**Value of strain along [0001] under uniaxial stress giving a required volume per atom for K2PdC2 (P-3m1)**

At which strain along [0001] under uniaxial stress does the volume per atom of K2PdC2 (P-3m1) reach 23.71 Å³, within 0.03 Å³? Calculations with vdW-DF-cx in SIESTA answer this. Runs are possible only at the following settings: -1.2, 0, +1.2 and +2.4 %.

Starting at 0 % gives 23.88 Å³. So far the result is too high, and because stretching a crystal usually gives it more volume, the search moves to −1.2 %: 23.70 Å³. This is within the tolerance. The search is complete after two runs.